## Finding the pressure that gives YAgO2 (P6_3/mmc) a chosen band gap

The aim here is a band gap of 2.59 eV for YAgO2 (P6_3/mmc), to within 0.01 eV, by adjusting the pressure. Each trial is a calculation with PBEsol in CP2K 2026.2. It helps to keep in mind that the calculations cover just 0, 4, 8, 12 and 16 GPa, and nothing beyond these settings.

Starting at 4 GPa, the calculation returns 2.49 eV. Since the result lies below the target and one run says nothing about the trend, a second run follows at 12 GPa. The result is 2.57 eV. The direction was right and the step too small. At 16 GPa, further along, the result is 2.59 eV. At 16 GPa the result is 2.59 eV, which meets the target of 2.59 eV. The search took three runs.